**Finding the biaxial strain in the (0001) plane that gives CoTe (NiAs type) a chosen Fermi velocity**

This search looks for the biaxial strain in the (0001) plane that gives CoTe (NiAs type) a Fermi velocity of 3.48 ×10⁵ m/s. The tolerance is 0.01 ×10⁵ m/s. Each run uses PBE in CP2K. Settings are fixed in advance. They are -1.5, -0.75, 0, +0.75 and +1.5 %, and runs are possible at these only.

First run: at 0 %, the value is 3.40 ×10⁵ m/s. Too low so far. To find the direction, the next run is at +0.75 %. The result is 3.45 ×10⁵ m/s.

The last two runs suggest, on a straight line, a setting of about +1.20 %. The nearest available one is +1.5 %. At +1.5 %, the value is 3.48 ×10⁵ m/s. This lies within the tolerance. The search took three runs.

This table repeats each run described above. The rows keep the original order.

```
strain (%)	mean Fermi velocity (×10⁵ m/s)
0	3.40
0.75	3.45
1.5	3.48
```